**Finding the pressure that gives RbK2BiCl6 (Fm-3m) the wanted band gap**

At which pressure does the band gap of RbK2BiCl6 (Fm-3m) come to 3.862 eV, within 0.010 eV? Calculations with optB88-vdW in SIESTA answer this. You may choose from 0, 1.5, 3 and 4.5 GPa, and no other settings are possible.

The search begins at 0 GPa, which gives 3.902 eV. Since the starting setting was an extreme one and its result came out too high, the search can only move in one direction. Trying 3 GPa gives 3.780 eV. Taking a straight line through the last two points, the target falls at about 1.0 GPa. Running at the nearest setting, 1.5 GPa, gives 3.859 eV. The target of 3.862 eV is now met within the tolerance, and the search is complete.